Task: find the biaxial strain in the (0001) plane at which the band gap of AlInO3 (R32) reaches 3.296 eV, within 0.010 eV. Calculations use r2SCAN in VASP 6.6.1. Relaxation of the structures had been done separately with PBEsol. Only -0.5, 0, +0.5 and +1 % are available as settings for the runs.

At 0 %, the first calculation yields 3.231 eV.

The result lies below the target. A second run at -0.5 % is made to find the direction and yields 3.301 eV.

That meets the target of 3.296 eV within the set tolerance, so no further runs are needed.

Interpolation gives approximately -0.464 % for an exact value of 3.296 eV.